### On the choice of pressure that gives MoSeO4 (Cmmm) a desired volume per atom

We ask what pressure brings the volume per atom of MoSeO4 (Cmmm) to 11.198 Å³, allowing a deviation of 0.020 Å³. The answer is sought through calculations with PBEsol in VASP. Runs are possible at no settings other than 0, 2.5, 5 and 7.5 GPa, so the question can be answered only to within the spacing of this set.

The first run, at 0 GPa, gives 11.467 Å³. It is known that pressure lowers the volume per atom. With the current value too high, this fixes the side on which the search must continue, and the run with 2.5 GPa returned 11.326 Å³.

Taking the last two results as lying on a straight line gives an estimate of about 4.8 GPa for the target. The closest setting available is 5 GPa, where the calculation gives 11.189 Å³. This lies within the tolerance, and the search ends here.